The biaxial strain in the (001) plane at which Cd2TeSe (Cm) reaches a chosen mean nearest-neighbour distance

We look for the biaxial strain in the (001) plane that brings the mean nearest-neighbour distance of Cd2TeSe (Cm) to 2.6632 Å, allowing a deviation of 0.0020 Å. The runs are bond-order calculations carried out in LAMMPS. Here the available settings are -2, -1, 0, +1 and +2 %, and results exist for no others.

We begin at 0 % and obtain 2.6733 Å. We know that stretching a crystal usually moves its atoms apart. With the value so far too high, this tells us to continue with -1 %, and that run yields 2.6620 Å.

That is close enough to the target, and the search is complete after two runs. An interpolation between the runs puts exactly 2.6632 Å at roughly -0.89 %.